Tuning the minimum direct gap of YIn2Cu3O6 (C2/m) by strain along [001] under uniaxial stress

The question for this entry: at which strain along [001] under uniaxial stress does the minimum direct gap of YIn2Cu3O6 (C2/m) reach 1.123 eV, within 0.006 eV? We answer it with PBEsol calculations in VASP. Calculations can be done at -1.2, 0, +1.2 and +2.4 %, and at no other setting.

Our first setting is 0 %. It gives 1.086 eV. Too low, but one point says nothing about the direction. A second run at +1.2 % gives 1.049 eV. A linear estimate from the last two runs points to about -1.2 %. We run at the closest available setting, -1.2 %, and get 1.120 eV. The result lies within the tolerance, and we stop the search at this point.